I went looking among 13 crystals of two elements for one with a shear modulus of 97 GPa (tolerance 4 GPa), running UPET 0.3.1 with PET-OMAD-S on one candidate after another.

From earlier calculations, the mean nearest-neighbour distance of each candidate is already known:

```
candidate   structure  mean nearest-neighbour distance (Å)
RhBi        NiAs type                                 2.76
W6C5             C2/m                                 2.14
SiGe7            P3m1                                 2.43
PbSe        rock salt                                 3.05
Si5Pb            P2/m                                 2.40
GaPt            P2_13                                 2.59
NbAl12           Im-3                                 2.75
AlSb         wurtzite                                 2.66
AgRh3      Cu3Au type                                 2.72
ReSi            P2_13                                 2.39
AuPt3      Cu3Au type                                 2.80
ZrPt             Cmcm                                 2.75
NiRu           P4/mmm                                 2.56
```

From what we already know about crystals of two elements, a lower shear modulus usually comes with a larger mean nearest-neighbour distance. That guided the next pick. I started with PbSe, whose shear modulus came out at 22 GPa. That was too low. I tried AgRh3 next, with a mean nearest-neighbour distance of 2.72 Å, which is smaller, and found 99 GPa. So this is the crystal I was looking for, and I stopped after two runs.